Finding the pressure at which LiGa2Pd (Heusler) reaches a given mean nearest-neighbour distance

At which pressure would the mean nearest-neighbour distance of LiGa2Pd (Heusler) come to 2.55 Å, within 0.01 Å? This was determined by r2SCAN calculations in GPAW. Only the settings 0, 5, 10 and 15 GPa were available for the runs.

At 5 GPa, the first run gave 2.61 Å. The current value was too high, and pressure usually brings the atoms closer together. Accordingly, 10 GPa was chosen as the next setting. Its run gave 2.57 Å. The previous step moved in the right direction without reaching the target, so the search continued at 15 GPa, which gave 2.55 Å. The tolerance was met at this point, and the search ended.